The question here: at what biaxial strain in the (001) plane does the volume per atom of Cu2SnS3 (Cc) reach 21.0 Å³, within 0.1 Å³? We answer it with PET-OMat-S calculations in UPET. In this set of calculations, runs are possible at -2, -1, 0, +1 and +2 % and nowhere in between.

A first run at -2 % comes out at 19.9 Å³. The current value is too low. From physics, stretching a crystal usually gives it more volume, so the search moves on to -1 %. The result is 20.2 Å³. Drawing a straight line through the last two results, we expect the target at about +1.7 %. At +2 %, the nearest setting we can use, the result is 21.0 Å³. This lands close enough to 21.0 Å³, and we stop.